Search for a target ionisation energy among films that contain gallium

We looked for an ionisation energy of 6.9 eV, within 0.1 eV, among 11 films that contain gallium. One candidate at a time was calculated with PBE in GPAW. For each candidate, the band gap has been calculated previously. The values are collected below.

| candidate | crystal structure | film | band gap (eV) |
|---|---|---|---|
| Ga5Sb2As3(010) | Cm | 4.2 Å | 1.24 |
| Al2GaSbAs2(010) | Cm | 4.2 Å | 1.72 |
| Al3Ga2InSb6(100) | C2 | 6.7 Å | 0.37 |
| Ga2SbAs(110) | – | 8 Å, Sb at the surface | 0.47 |
| AlGa5N6(10-10) | P31m | 4.8 Å | 1.29 |
| GaAlAs2(11-20) | R3m | 12.2 Å | 1.01 |
| Ga2O3(100) | C2/m | 6.1 Å | 1.98 |
| GaAlN2(100) | Pmn2_1 | 6.3 Å | 2.21 |
| AlGa2Sb2As(11-20) | P3m1 | 8.6 Å | 0.85 |
| ScGaO3(11-20) | R3c | 7.8 Å | 2.66 |
| Ga3AlAs4(11-20) | P3m1 | 6.1 Å | 0.91 |

For films that contain gallium, earlier results indicate that the ionisation energy is mostly higher where the band gap is larger. The choice of candidates follows this trend. The first candidate was Ga5Sb2As3(010), with an ionisation energy of 5.1 eV. To raise the result, the next candidate needed a larger band gap. ScGaO3(11-20), with 2.66 eV, gave 6.8 eV. It is therefore the crystal that was looked for. The search required two runs.